On the biaxial strain in the (001) plane required for a prescribed minimum direct gap of Mg3Hf2O7 (Cmc2_1)

Calculations with LAK in VASP 6.6.1 are used to find the biaxial strain in the (001) plane at which the minimum direct gap of Mg3Hf2O7 (Cmc2_1) is 4.61 eV, within 0.05 eV. The calculations were performed on structures relaxed beforehand with r2SCAN. Only the settings 0, +1.5, +3 and +4.5 % are accessible to the calculations.

The search begins at +1.5 %, where the value is 5.19 eV. This exceeds the target. To establish which way the value changes, a second run is made at +3 %, with the result 4.80 eV. The value moved towards the target but not far enough. Continuing in the same direction, the run at +4.5 % gives 4.58 eV. The target, 4.61 eV, is thus reached within the tolerance after three runs.